**Screening crystals of four elements by Fermi velocity**

We look for a crystal among 8 crystals of four elements with a Fermi velocity of 4.17 ×10⁵ m/s, to within 0.06 ×10⁵ m/s. Each candidate is calculated separately, using PW91 in SIESTA. The geometries used here come from an earlier relaxation with r2SCAN.

Each candidate's mean atomic mass is known in advance. The values are:

```
candidate  mean atomic mass (u)
HfMoCN                    75.11
HfWSiC                   100.61
TiMoCN                    42.46
TaWSiC                   101.22
NaMoSO                    41.75
NbWSiC                    79.21
ZrMoCN                    53.30
TiWSiC                    67.95
```

For crystals of four elements, earlier results suggest that the Fermi velocity is mostly lower when the mean atomic mass is higher. The choice of candidates follows this trend. Our first calculation, for HfMoCN, gives a Fermi velocity of 5.14 ×10⁵ m/s. Since the value is too high, we pick TaWSiC, whose mean atomic mass is higher at 101.22 u. The calculation gives 4.14 ×10⁵ m/s. This is the crystal the search was looking for.